Aim: a crystal among 10 crystals of space group P-3m1 with a density of states near the Fermi level of 0.39 states/eV per atom, within 0.04 states/eV per atom. Method: revPBE in GPAW 26.7.0, one candidate at a time. Known beforehand is the mean atomic mass of each candidate, as listed here:

```
candidate  mean atomic mass (u)
PdPt2                    165.53
MgTl2C2                   91.42
YGe2Pb2                  129.71
MgAu2C2                   88.45
SiSn                      73.40
PdPtTe2                  139.18
NbW2                     153.53
Cu2Pt                    107.39
Ta2Nb                    151.60
Mg3TeO2                   38.75
```

I guide the choice by a trend seen in earlier results for crystals of space group P-3m1: those with a higher mean atomic mass mostly have a higher density of states near the Fermi level.

Run 1: MgTl2C2, with a density of states near the Fermi level of 0.34 states/eV per atom. Since the result falls short of the target, I choose Cu2Pt, with a higher mean atomic mass of 107.39 u. It yields 0.38 states/eV per atom. The result is close enough to 0.39 states/eV per atom, so this crystal is my answer.